## Which strain along [110] under uniaxial stress gives ScAlN2 (P4/mmm) the density we want?

The task is to find the strain along [110] under uniaxial stress at which ScAlN2 (P4/mmm) has a density of 4.154 g/cm³, within 0.004 g/cm³. I use PBEsol in Quantum ESPRESSO for the calculations. You can choose among 0, +1.2, +2.4 and +3.6 %, since these are the settings at which runs can be done.

I start at 0 % and get 4.183 g/cm³. With the value too high, I look at what we know: stretching a crystal usually lowers its density. This points me to +2.4 %, and that run gives 4.129 g/cm³.

Drawing a straight line through the last two results, I expect the target near +1.3 %. I run the closest available setting, +1.2 %, and get 4.156 g/cm³. This meets the target of 4.154 g/cm³ within the tolerance, and the search stops.